Here's the question. At what thickness of a film with (11-20) faces does the mean nearest-neighbour distance of AlN (P6_3/mmc) reach 1.894 Å, within 0.001 Å? We answer it with PET-OMat-S calculations in UPET. Runs are possible at 6.6, 9.9, 13.2 and 16.5 Å. That's the full list.

Let's begin at 6.6 Å. We get 1.884 Å. Too low at the extreme setting. So we can drop that end and look only the other way. 9.9 Å is next. The result is 1.894 Å. That is inside the tolerance. We end the search after two runs.